The aim is to find which of 9 crystals of three elements has a band gap of 2.24 eV, within 0.08 eV. The band gap is calculated with r2SCAN in VASP 6.6.1, one candidate at a time. The formation energy of each candidate is already known from earlier calculations and is listed in the table below.

\begin{tabular}{lrr}
\hline
candidate & structure & formation energy (eV/atom) \\
\hline
PdPtS4 & Pca2\_1 & -0.1915 \\
TiTaSi2 & Pm & -0.3740 \\
Sc2BN3 & P3m1 & -1.1515 \\
SnPbO3 & I4/mcm & -1.6057 \\
Ga5As2P3 & R3m & -0.4862 \\
SrCd2Bi2 & P-3m1 & -0.4980 \\
B3P2N & P3m1 & -0.3194 \\
LaAgSe2 & P2\_12\_12\_1 & -1.4913 \\
Ni3RuSi8 & P4/mmm & -0.3663 \\
\hline
\end{tabular}

Earlier results for crystals of three elements show that those with a higher formation energy mostly have a smaller band gap. This trend guides the choice of the next candidate.

We begin with TiTaSi2, for which the calculation gives 0.00 eV. To raise the value toward the target, we move to a lower formation energy with SnPbO3, whose formation energy is -1.6057 eV/atom. Its result is 2.28 eV. The result falls within the tolerance, so this crystal is the one sought, found after two runs.